## Which of the crystals of space group Pnma that contain lead has the wanted volume per atom

I searched 16 crystals of space group Pnma that contain lead for a volume per atom of 27.37 Å³, allowing 0.60 Å³ either way, calculating one candidate at a time with PBE+U in VASP 6.6.1.

I already had the mean atomic mass of each candidate. The list follows.

```
candidate  mean atomic mass (u)
GdCuPbSe3                110.82
EuMgPb                   127.82
EuPdPb                   155.19
GdMnCu4Pb                 96.22
FePbBO4                   48.26
MnPbCO4                   48.31
CoPbBO4                   48.71
KCoPbO4                   52.75
RbNiPbO4                  59.34
GdNiPb                   141.05
VCrPbO4                   53.45
CrPbBO4                   47.71
MnSiPbO4                  50.60
NaVPbO4                   49.30
KVPbO4                    51.61
GdMgPb                   129.59
```

Earlier results show that, among crystals of space group Pnma that contain lead, a higher mean atomic mass mostly goes with a larger volume per atom. This guided which candidate I tried next.

I started with RbNiPbO4, whose volume per atom came out as 17.74 Å³. That is too low, so I moved to a crystal with a higher mean atomic mass: GdMgPb, at 129.59 u. It gave 27.19 Å³. Since this result is within the tolerance, I stopped here. This is the crystal the search was for.